### Setting biaxial strain in the (001) plane to reach a chosen in-plane stress in Al2Ru (I4/mmm)

The aim is to find the biaxial strain in the (001) plane at which Al2Ru (I4/mmm) attains an in-plane stress of -3.288 GPa (tolerance 0.300 GPa). Calculations with MACE-MPA-0 in MACE 0.3.16 are used to answer this. Results can be obtained at -1, -0.5, +0.5 and +1 %. Intermediate or additional settings are not available.

The first run, at +1 %, gives 3.038 GPa. At this stage the result is too high. It is known that more stretching needs more tensile stress. The search therefore moves to -0.5 %, where the value is -1.650 GPa. From the last two runs, a linear estimate puts the target at approximately -1.02 %. The nearest setting that can be used is -1 %, which gives -3.392 GPa. With this result inside the tolerance, the search stops.